The aim is to find the biaxial strain in the (001) plane that brings the density of Cu3Au (Cu3Au type) to 12.92 g/cm³, to within 0.01 g/cm³. Calculations use LDA in SIESTA. Any run has to use one of 0, +1.2, +2.4 and +3.6 %.

First, at 0 %: 13.00 g/cm³. So far the result is too high. Given that stretching a crystal usually lowers its density, +2.4 % is the natural next step, and it gives 12.84 g/cm³. From a straight line through the two latest results, the target should lie near +1.2 %. The closest setting, +1.2 %, gives 12.92 g/cm³. The target of 12.92 g/cm³ is thus met within the tolerance after three runs.